For CsTlCl3 (Fm-3m), we vary the biaxial strain in the (001) plane until the band gap matches 0.998 eV to within 0.020 eV, calculated with r2SCAN in VASP. Calculations are available only at -3, -2, -1 and 0 %.

The search begins at 0 %, with a result of 1.231 eV.

The opening run at the edge of the range produced a value that is too high. With one side excluded, the search continues at -1 %, which yields 1.123 eV.

A linear estimate from the last two points places the target near -2.2 %. We run the closest setting, -2 %, and obtain 1.010 eV.

No further adjustment is required, as this result meets the tolerance.